Goal: find the share of Sc replaced by Mn at which the mean nearest-neighbour distance of ScS (rock salt) reaches 2.5719 Å, within 0.0050 Å. We run PBEsol calculations in GPAW. The setup allows runs at 0, 33.3, 66.7 and 100 % and at no other settings.

We begin with 66.7 %, which yields 2.5264 Å.

Too low so far, and the direction is unclear from a single run. We add a run at 0 %: 2.5707 Å.

That lies close enough to 2.5719 Å, and the search ends after two runs.